Target: a density of 2.674 g/cm³, within 0.200 g/cm³. Candidates: 10 crystals that contain oxygen. Method: MACE-MPA-0+D3(BJ) in MACE, one candidate per run.

Known mean atomic masses of the candidates:

| candidate | structure | mean atomic mass (u) |
|---|---|---|
| MgZnO2 | Pmma | 30 |
| Ce3TiO8 | C2/m | 50 |
| LaTaPb2O6 | C2/m | 83 |
| HfTiO4 | I4_1md | 48 |
| CeHfO4 | P4/nmm | 64 |
| Mg3H4O5 | P-3m1 | 13 |
| Si2SnO6 | C2 | 30 |
| Y4As2O3 | P-6m2 | 61 |
| LuYGa2O6 | I-42m | 50 |
| TiTaGaO6 | P4_2nm | 44 |

The choice draws on earlier results for crystals that contain oxygen: there, a higher mean atomic mass usually comes with a higher density.

First calculated is HfTiO4: 6.989 g/cm³. Since the result lies above the target, MgZnO2 comes next, with a lower mean atomic mass of 30 u. Its value is 4.472 g/cm³. Linear estimate: a mean atomic mass of about 17 u. Nearest remaining candidate: Mg3H4O5, at 13 u, giving 2.618 g/cm³. The search ends here. This crystal meets the target of 2.674 g/cm³.